**How the biaxial strain in the (0001) plane sets the density of SiGe6Sn3 (R3m)**

The task: find the biaxial strain in the (0001) plane at which SiGe6Sn3 (R3m) has a density of 5.096 g/cm³, give or take 0.006 g/cm³. Calculations with MACE-MPA-0, run in MACE 0.3.16, will answer it. Before you choose, check which settings are available. The calculations exist only for -1, -0.5, 0, +0.5 and +1 %.

The first calculation, at 0 %, gives 5.158 g/cm³. So far the value is too high. Since stretching a crystal usually lowers its density, the next setting should lie on the side this points to, so we try +1 %. It gives 5.093 g/cm³. Here the result matches the target of 5.096 g/cm³ within the tolerance, and the search ends. For a finer answer, interpolation between the runs puts exactly 5.096 g/cm³ at roughly +0.954 %.